This report covers a search among 9 films with (010) faces for an ionisation energy of 5.0 eV within 0.1 eV. Each candidate is calculated separately with PBE in VASP.

The candidates and their band gaps, as obtained in earlier calculations, are listed here.

```
candidate,crystal structure,film,band gap (eV)
GaAlSb2(010),Pmc2_1,7.6 Å,0.717
Al2AsP(010),Cm,4.0 Å,2.086
Zn2Cd2Hg2Te3S3(010),–,"9 Å, S at the surface",0.641
ZrTiPb2O6(010),Amm2,16.1 Å,2.470
Li2TaNbO6(010),Amm2,6.6 Å,3.901
CuSbS2(010),Pnma,5.7 Å,0.836
Al3InSb2P2(010),Cm,4.2 Å,1.728
MgZnO2(010),Cm,5.0 Å,2.096
Ge2TeS(010),Cm,6.1 Å,0.832
```

Guiding rule, from earlier results for films with (010) faces: the band gap and the ionisation energy mostly rise together, so a larger band gap points to a higher ionisation energy.

1. First candidate: MgZnO2(010). Calculated ionisation energy: 5.6 eV.
2. This is too high, so a crystal with a smaller band gap is next: Al3InSb2P2(010), with 1.728 eV. It gives 5.4 eV.
3. The last two results, joined by a straight line, point to a band gap of roughly 0.992 eV. Next: CuSbS2(010) (0.836 eV), result 5.0 eV.

This crystal meets the target, and no further candidates need to be checked.